Calculations with r2SCAN in VASP 6.6.1, done one candidate at a time, were used to find which of 8 crystals that contain lead has a maximum zone-centre phonon frequency without LO shift of 281 cm⁻¹, within 20 cm⁻¹.

Mean atomic mass is available for all candidates beforehand:

```
candidate	mean atomic mass (u)
CdPbSeS (P3m1)	107.66
SiPb6O8 (F-43m)	93.29
Pb2TeSe (R-3m)	155.24
BaPbO3 (Imma)	78.51
SiPbP2 (I-42d)	74.31
SnPbO3 (cubic perovskite)	74.78
Pb2TeS (P4/mmm)	143.51
Ir3Pb (Cu3Au type)	195.96
```

Previous results for crystals that contain lead say that a higher mean atomic mass mostly means a lower maximum zone-centre phonon frequency without LO shift, at least within this group. The search relies on that.

1. The calculated maximum zone-centre phonon frequency without LO shift of SnPbO3, the first candidate, is 698 cm⁻¹.
2. That is above target. Next is Pb2TeS, with a higher mean atomic mass of 143.51 u. Result: 86 cm⁻¹.
3. A straight line through the last two results puts the target at a mean atomic mass of about 121.61 u. The closest remaining candidate is CdPbSeS (107.66 u), which gives 267 cm⁻¹.

That is close enough to 281 cm⁻¹ to be within the tolerance, so this crystal is the one sought.